### Screening films that contain germanium for a target ionisation energy

Using PBEsol in the unnamed code, we calculate the ionisation energy of one candidate after another from 11 films that contain germanium until one comes within 0.1 eV of 6.0 eV. Previous calculations provide the mean nearest-neighbour distance of each candidate, and the table below gathers them together.

```json
[
  {"candidate": "GeSn2N4(010)", "crystal structure": "P2_1/m", "film": "8.3 Å", "mean nearest-neighbour distance (Å)": 1.90},
  {"candidate": "Cu2GeS3(100)", "crystal structure": "Imm2", "film": "7.5 Å", "mean nearest-neighbour distance (Å)": 2.21},
  {"candidate": "TiGeO4(010)", "crystal structure": "Cmmm", "film": "6.4 Å", "mean nearest-neighbour distance (Å)": 1.84},
  {"candidate": "GeSn5C4(11-20)", "crystal structure": "R3m", "film": "7.5 Å", "mean nearest-neighbour distance (Å)": 2.19},
  {"candidate": "Sc2GeTe3Se(010)", "crystal structure": "Imm2", "film": "11.6 Å", "mean nearest-neighbour distance (Å)": 2.70},
  {"candidate": "Ge3N4(0001)", "crystal structure": "P6_3/m", "film": "7.7 Å", "mean nearest-neighbour distance (Å)": 1.80},
  {"candidate": "SiGeN2O(001)", "crystal structure": "P2_1", "film": "19.2 Å", "mean nearest-neighbour distance (Å)": 1.70},
  {"candidate": "Cd2Ge2As3N(110)", "crystal structure": "–", "film": "8 Å, N at the surface", "mean nearest-neighbour distance (Å)": 2.21},
  {"candidate": "Ge3SnTe2Se2(010)", "crystal structure": "Cm", "film": "10.3 Å", "mean nearest-neighbour distance (Å)": 2.63},
  {"candidate": "Hf2CoCuGe2(11-20)", "crystal structure": "R3m", "film": "4.1 Å", "mean nearest-neighbour distance (Å)": 2.39},
  {"candidate": "BaAlGeF(101)", "crystal structure": "P4/nmm", "film": "3.9 Å", "mean nearest-neighbour distance (Å)": 2.51}
]
```

Among films that contain germanium, a larger mean nearest-neighbour distance has mostly gone together with a lower ionisation energy in earlier results, and this is used to choose among the candidates. For the first candidate, BaAlGeF(101), the ionisation energy comes out at 3.4 eV. The result is below the target. We therefore move to a smaller mean nearest-neighbour distance and take Ge3N4(0001) (1.80 Å), which gives 6.0 eV. The result fits the target, so this is the crystal in question. In all, two runs were made.